Calculations with rev-vdW-DF2, run in VASP, are used to find the biaxial strain in the (0001) plane that gives Ta2W2Te3Se5 (P3m1) a density of 8.84 g/cm³ within 0.03 g/cm³. Runs can be carried out at the following settings only: 0, +1.5, +3 and +4.5 %.

Starting at 0 %, the result is 9.04 g/cm³. As stretching a crystal usually lowers its density, and the present result is too high, the setting +3 % lies on the appropriate side. Its run gives 8.64 g/cm³. A straight line through the last two runs reaches the target at about +1.5 %. The nearest setting available is +1.5 %, which gives 8.83 g/cm³. This agrees with the target of 8.84 g/cm³ within the tolerance. The search stops.

The table below records each run in the order performed.

```json
[
  {"strain (%)": 0, "density (g/cm³)": 9.04},
  {"strain (%)": 3, "density (g/cm³)": 8.64},
  {"strain (%)": 1.5, "density (g/cm³)": 8.83}
]
```